**Tuning the density of ZrHfSe2S2 (P-3m1) by strain along [1-100] under uniaxial stress**

Question: at which strain along [1-100] under uniaxial stress does the density of ZrHfSe2S2 (P-3m1) reach 5.81 g/cm³, within 0.01 g/cm³? The answer is obtained from PBE+D3(BJ) calculations in VASP. Calculations are available only at 0, +1, +2 and +3 %.

The search begins at +1 % with a result of 5.89 g/cm³. The result is too high. The next setting, +3 %, was taken on the side indicated by the fact that stretching a crystal usually lowers its density. It gave 5.81 g/cm³. This meets the target within the tolerance. No further runs were made.